The question is at which number of layers the minimum direct gap of BN (R3m) comes to 4.417 eV, within 0.020 eV. It was answered by calculations with LDA using VASP. Results can be obtained at 1, 2, 3 and 4 layers, and at no other settings.

The first run, at 3 layers, gave 4.258 eV. As the value was too low and the direction of change was not yet known, a second run was made at 4 layers. It gave 4.122 eV. Since the last step led away from the target, the setting was changed to 2 layers, on the other side, yielding 4.407 eV. With this, the target was reached to within the tolerance after three runs in total.

The runs described above are listed in the following table in the order in which they were performed.

```
layers  minimum direct gap (eV)
3                         4.258
4                         4.122
2                         4.407
```